The question is which of 10 sheets that contain selenium has a minimum direct gap of 0.94 eV. A tolerance of 0.05 eV is allowed. Each candidate is calculated one at a time with r2SCAN+D3(BJ) in GPAW. Earlier calculations give the mean nearest-neighbour distance of each candidate. The table lists these values.

```
candidate                     form  mean nearest-neighbour distance (Å)
Bi2Te2Se   turned 180°, Te over Se                                 3.01
Ga4TeSeS2             single layer                                 2.43
GeAsSe                    3 layers                                 2.39
InSbTe2Se             single layer                                 2.92
MoTeSe                single layer                                 2.60
GeSn3Se8                  2 layers                                 2.64
Ga4SeS3                   3 layers                                 2.36
Bi2TeSe2   turned 180°, Se over Se                                 2.94
Ga4TeSe3                  2 layers                                 2.47
HfSeS      turned 180°, Se over Hf                                 2.58
```

We limit the rule to sheets that contain selenium. For these, earlier results show that a larger mean nearest-neighbour distance mostly means a smaller minimum direct gap. The next candidate is chosen accordingly. The search begins with GeAsSe. It gives 2.13 eV. The value is too high. We choose Bi2TeSe2, whose mean nearest-neighbour distance is larger, at 2.94 Å. It returns 1.46 eV. This is too high. So a crystal with a larger mean nearest-neighbour distance comes next. That is Bi2Te2Se, with a mean nearest-neighbour distance of 3.01 Å. It gives 0.94 eV. This crystal meets the target of 0.94 eV. The search stops here.